## Searching crystals that contain copper for a target mean nearest-neighbour distance

We search 12 crystals that contain copper for one with a mean nearest-neighbour distance of 2.898 Å, within 0.020 Å. Each candidate is calculated in turn with PBE in GPAW 26.7.0.

The known mean atomic mass of each candidate is given in the following table.

```
candidate              mean atomic mass (u)
Al8CuAg3 (C222)                          50
LiCu2P2 (I4/mmm)                         39
MgCuSn (half-Heusler)                    69
CuAg5Sn2 (Pm)                           105
ZrCuPb2 (P4/nmm)                        142
TiCu (P4/nmm)                            56
Zn2CuAg (P4/mmm)                         76
Cu9AuSn2 (P3m1)                          84
InNiCuAg (F-43m)                         86
NiCuAg4Sn2 (Pm)                          99
GaCuS2 (I-42d)                           49
ZrCuSn2 (P4/nmm)                         98
```

For crystals that contain copper, earlier results suggest that the mean atomic mass and the mean nearest-neighbour distance tend to rise together. That helps in choosing which candidate to try.

The search begins with GaCuS2. Its calculated mean nearest-neighbour distance is 2.324 Å.

Since the value is too low, we move to ZrCuPb2, which has a higher mean atomic mass (142 u). The result is 2.912 Å.

So this is the crystal that matches the target of 2.898 Å, and the search ends.